The density of W3MoTe6Se2 (Pm) as the biaxial strain in the (001) plane is varied

The task is to find the biaxial strain in the (001) plane at which W3MoTe6Se2 (Pm) has a density of 9.332 g/cm³, to within 0.020 g/cm³, using calculations with rev-vdW-DF2 in VASP. Keep in mind that runs are available only at -4.5, -3, -1.5 and 0 %, so the answer has to be one of these values.

We begin with a run at 0 %, which gives 8.865 g/cm³.
Since the value is too low and stretching a crystal usually lowers its density, there is no need to test settings on the other side. The next run, at −3 %, produces 9.146 g/cm³.
If we draw a straight line through the two most recent results, it meets the target near −5.0 %. We therefore run at −4.5 %, the closest setting we can use, and get 9.320 g/cm³.
The result is within the accepted tolerance, so we can stop.